The task is to pick, from 10 crystals that contain silicon, a crystal whose density is 5.3 g/cm³, within 0.2 g/cm³. The density is computed with PBEsol in VASP, one candidate after another.

For each candidate, the known mean atomic mass is given in the following table.

| candidate | structure | mean atomic mass (u) |
|---|---|---|
| Si3Sn5 | Cm | 84.73 |
| Si3Sn2C3 | R3m | 44.71 |
| Ti3PtSi4 | Pm | 56.38 |
| Si3Ge3SnC | P3m1 | 54.11 |
| Pd3Si2 | P-6m2 | 75.09 |
| Ti3Co2Pt2Si | Pm | 84.96 |
| Si2Se3S | C2 | 54.19 |
| Si5Sn3 | I-42m | 62.07 |
| Pd4SiGe3 | P2_1/m | 83.96 |
| Y2Pd2SiTe | R3m | 91.06 |

Earlier results for crystals that contain silicon suggest that a higher mean atomic mass usually goes with a higher density, and we use that to guide the choice. First up is Ti3Co2Pt2Si, and its density is 10.2 g/cm³. Since the result is too high, I moved to a crystal with a lower mean atomic mass, namely Si3Sn2C3 (44.71 u), which gives 4.5 g/cm³. A linear estimate based on the last two results points to a mean atomic mass of around 50.36 u. I took Si3Ge3SnC, whose mean atomic mass of 54.11 u is closest, and got 4.5 g/cm³. That falls short, so the next candidate is Si5Sn3, with a higher mean atomic mass of 62.07 u. Its result is 5.3 g/cm³. This crystal matches the target within tolerance, which ends the search.